**Finding the strain along [1-100] under uniaxial stress that sets the transverse strain of WMoTe4 (P-6m2)**

Target: a transverse strain of -0.18 % ± 0.03 % for WMoTe4 (P-6m2). Setting varied: strain along [1-100] under uniaxial stress. Method: rVV10 in VASP 6.6.1. Runs are available only at -1.6, -0.8, +0.8 and +1.6 %.

At -0.8 %, the starting point, the result is 0.18 %. Because a crystal that is stretched in one direction usually shrinks across it, a value that is too high calls for a move toward +1.6 %. That run gives -0.34 %. From the last two runs, a straight line places the target at roughly +0.86 %, so the nearest available setting, +0.8 %, is run next and gives -0.17 %. This is within the tolerance, and the search ends.